We look for a crystal among 14 crystals that contain arsenic whose effective electron mass is 1.47 mₑ, to within 0.04 mₑ. Each candidate is calculated separately with PBEsol, using GPAW 26.7.0.

The table below lists the minimum direct gap of each candidate, known from earlier calculations.

| candidate | structure | minimum direct gap (eV) |
|---|---|---|
| KAsF4 | Pmn2_1 | 4.838 |
| AlGa2As3 | I-4m2 | 0.808 |
| K4MgAsP | R3m | 0.598 |
| Ag3AsO3 | R3c | 2.141 |
| Al2In4As3P3 | Pmm2 | 0.655 |
| AlGa2As3 | P-4m2 | 0.801 |
| Mg4As2Se | P-6m2 | 0.648 |
| Al4SbAs3 | Amm2 | 0.731 |
| AlB2As3 | Imm2 | 0.630 |
| In6AsP5 | Pm | 0.364 |
| AlGaInAs3 | Cm | 0.540 |
| CdSiAs2 | I-42d | 0.593 |
| Al2InSbAs2 | I-4m2 | 0.658 |
| Mg4As2Te | P-6m2 | 0.883 |

Earlier results for crystals that contain arsenic show that those with a larger minimum direct gap mostly have a larger effective electron mass. This guides the choice of the next candidate.

We begin with AlGa2As3 (I-4m2). Result: 0.05 mₑ.

The value falls short of the target. A candidate with a larger minimum direct gap is KAsF4 (4.838 eV), and its result is 1.49 mₑ.

The search is complete: this is the crystal we were after, found after two runs.